Selecting one of the point defects in crystals that contain oxygen by its change in volume per atom

The aim of this search is a change in volume per atom of −1.03 % within 0.20 % among 10 point defects in crystals that contain oxygen. The change in volume per atom of each candidate was calculated individually with PET-OMAD-S+D3(BJ) in UPET. Each candidate's distance to the site's neighbours was already available from earlier calculations. I list them here.

```
candidate    crystal structure                                          defect  mean distance to neighbours (Å)
KNaTa2O6                P4/mmm                      Nb-doped, cell of 30 atoms                             1.97
GeO2                  P4_2/mnm  25% F, −1.6% biaxial strain in the (001) plane                             2.05
MgAl2O4                 spinel                                        3.12% Se                             2.37
SiGeO4                 P-42_1m                      Sn-doped, cell of 24 atoms                             2.00
AlGa3O6                     Cm                      Sc-doped, cell of 30 atoms                             1.95
Li2SiO3                 Cmc2_1                      Cd-doped, cell of 36 atoms                             2.18
SiO2                      C2/c                      Ge-doped, cell of 36 atoms                             1.73
TiSi2GeN4O2                 P1                                        16.7% Cl                             2.25
GaInO3                     R-3                                        12.5% Si                             1.83
GaInCu2O4                P-3m1                      Sn-doped, cell of 32 atoms                             2.12
```

Earlier results for point defects in crystals that contain oxygen show that those with a larger distance to the site's neighbours mostly have a larger change in volume per atom. I used this to guide the choice of the next candidate.

1. For the first candidate, Sc-doped AlGa3O6, the calculation gives 1.11 %.
2. To bring the result down, I turned to GaInO3 with 12.5% Si, which has a smaller distance to the site's neighbours of 1.83 Å. Its result is −1.15 %.

The calculation for GaInO3 with 12.5% Si gives −1.15 %, which meets the target of −1.03 %.